Using UPET 0.3.1 with PET-OMat-S, a series of runs is made to locate the share of Sb replaced by As at which the volume per atom of InSb (zinc blende) matches 36.38 Å³ to within 0.30 Å³. Runs may be carried out at 0, 25, 50, 75 and 100 %, and at no other settings.

The first run, at 75 %, gives 31.35 Å³. Too low so far. A second run, needed to establish the direction, is made at 25 % and returns 34.75 Å³. Fitting a straight line to the last two results puts the target at roughly 1 %. The closest setting that can be used is 0 %, and it gives 36.49 Å³. This is within tolerance of the target, so the search ends here.